The aim is the biaxial strain in the (001) plane giving AlGa3O6 (Cm) a minimum direct gap of 4.994 eV, within 0.030 eV, found by mBJ calculations in VASP 6.6.1. The crystal structures were relaxed beforehand with PBEsol. The computed data cover only the settings -3, -1.5, 0, +1.5 and +3 %.

The first run, at 0 %, gives 4.873 eV.

To learn which way raises the value, which is too low, a second run at +1.5 % follows, with 4.686 eV.

A straight line through the last two runs reaches the target at about -1.0 %, and the nearest available setting, -1.5 %, gives 5.009 eV.

The result matches the target of 4.994 eV within the tolerance, so the search ends after three runs.